# Identifying which of the crystals of space group C2 meets a set band gap

Calculations with LAK in VASP 6.6.1 were run on one candidate at a time to find which of 14 crystals of space group C2 had a band gap of 1.1 eV, within 0.1 eV. The crystal structures had been relaxed with PBE before these calculations. For each candidate, the mean atomic mass was known beforehand:

```
candidate   mean atomic mass (u)
Sn3Pb2C5                    83.1
SiO2                        20.0
SiGe3O8                     31.2
TaNbN2                      75.5
Si3Pb2C5                    55.9
Ti2SnO6                     34.5
HfTi2O6                     41.1
Ge3Pb2C5                    69.2
SiGe2SnO8                   35.0
Zn2CdO3                     48.5
Lu2TaNbO8                   62.6
NaLiTaNbO6                  40.0
Na4SiCO6                    19.0
SnO2                        50.2
```

For crystals of space group C2, earlier results indicated that band gap mostly fell as mean atomic mass rose, with a higher mean atomic mass giving a smaller band gap. Candidates were chosen accordingly.

Starting with Sn3Pb2C5, the result was 0.2 eV.

The value was too low. The search moved to a lower mean atomic mass with TaNbN2 (75.5 u), which gave 0.7 eV.

The last two results, joined by a straight line, suggested a mean atomic mass of about 69.4 u. The next run was therefore for Ge3Pb2C5, at 69.2 u, and gave 1.4 eV.

Outcome of the search: no match. Following the results and the rule used to choose candidates, the mean atomic mass of the wanted crystal was expected to lie between 69.2 u and 75.5 u. No untried candidate was in that window. The closest value, 1.4 eV, came from Ge3Pb2C5.